The strain along [001] under uniaxial stress at which AgCl (rock salt) reaches a target birefringence

For AgCl (rock salt), we search for the strain along [001] under uniaxial stress that gives a birefringence of 0.0205 within 0.0040. The calculations use PBE in VASP 6.6.1. Only the settings -1.6, -0.8, 0, +0.8 and +1.6 % are open to calculation.

Our first run uses 0 % and returns 0.0000. To find the direction from a value that is too low, we add a run at −1.6 %, which yields 0.0381. The last two runs, joined by a straight line, point to about −0.86 %. At −0.8 %, the nearest available setting, the result is 0.0202. With this value inside the tolerance, no further run is needed.

The table below lists every run described above in the order in which it was made.

```
strain (%),"birefringence, extraordinary less ordinary index"
0,0.0000
-1.6,0.0381
-0.8,0.0202
```